### Screening crystals that contain vanadium for a target density

Candidates from 10 crystals that contain vanadium are calculated one by one with PBE+D3(BJ) in VASP until one has a density of 7.51 g/cm³ within 0.10 g/cm³.

The table gives the known mean atomic mass of each candidate.

| candidate | structure | mean atomic mass (u) |
|---|---|---|
| VSn3Se4S4 | P-3m1 | 71 |
| VGeSe4 | P-3m1 | 73 |
| VInSe2O2 | P-6m2 | 59 |
| VWTe2S2 | P3m1 | 92 |
| VPtTe2Se2 | P2/m | 110 |
| VInP2Cl2 | Cm | 50 |
| Ti2VTe3Se3 | P3m1 | 85 |
| VMoS4 | P-3m1 | 46 |
| VS2 | R-3m | 38 |
| VWO4 | P-6m2 | 50 |

Since earlier results for crystals that contain vanadium show that a higher mean atomic mass mostly goes with a higher density, the choice follows this trend. The search begins with VGeSe4, with a density of 5.90 g/cm³. The value falls short of the target, so VWTe2S2, with a higher mean atomic mass of 92 u, comes next and gives 7.60 g/cm³. This result is within tolerance of the target, so this is the crystal sought.